I want to find which of 12 crystals of three elements has a maximum atomic spin moment of 2.0 μB, within 0.2 μB. I calculate the maximum atomic spin moment for one candidate at a time with PBE+U in VASP 6.6.1. Here is the volume per atom of each candidate, as known from earlier work:

| candidate | structure | volume per atom (Å³) |
|---|---|---|
| Li5V6O12 | P-1 | 9.9 |
| Cr2FeO5 | Amm2 | 11.5 |
| Cr6ReO12 | R-3 | 10.6 |
| SrEu9Si6 | I4/m | 30.5 |
| Zr2FeO5 | Cmcm | 14.1 |
| MnTl6O4 | P6_3mc | 28.5 |
| Zr2CoO5 | Cmcm | 13.8 |
| Eu3Cu3Sb4 | I-43d | 24.8 |
| Ba2Mn7F18 | P-1 | 14.6 |
| Na2Mn3O4 | C2/c | 13.8 |
| Mn2WO6 | Cmce | 11.5 |
| LiV7O12 | C2/m | 10.6 |

Among crystals of three elements, a larger volume per atom has mostly gone with a larger maximum atomic spin moment in earlier results, so I let that guide the choice.

Starting with Na2Mn3O4, I get a maximum atomic spin moment of 4.5 μB. To bring the value down I chose Li5V6O12, whose volume per atom of 9.9 Å³ is smaller. Its result is 1.9 μB. This is within tolerance, so the search ends here after two runs.